The task is to find the pressure at which Cd2TeSe (P3m1) has a mean nearest-neighbour distance of 2.5849 Å, to within 0.0050 Å, using calculations with LDA in GPAW. The set of possible settings is fixed: runs can be made at 0, 2, 4 and 8 GPa, but not at any other value.

At 0 GPa, where we start, the calculation gives 2.6416 Å. Since the value is too high and pressure usually brings the atoms closer together, there is no need to test settings on the other side. The next run, at 4 GPa, produces 2.5851 Å. That is close enough to the target of 2.5849 Å, and the search stops after two runs.